The biaxial strain in the (0001) plane at which GaAlN2 (P3m1) reaches a set minimum direct gap

At which biaxial strain in the (0001) plane does the minimum direct gap of GaAlN2 (P3m1) come to 4.25 eV, within 0.02 eV? The search answers this with HSE06@PBE calculations in GPAW. These calculations start from structures relaxed with PBEsol. Calculations are available only at -2, -1, 0, +1 and +2 %.

The search starts at 0 %. The result is 4.20 eV.

The value so far is below the target. The direction of change is not yet known. A second run at -1 % gives 4.26 eV.

This value is close enough to the target. The search is complete.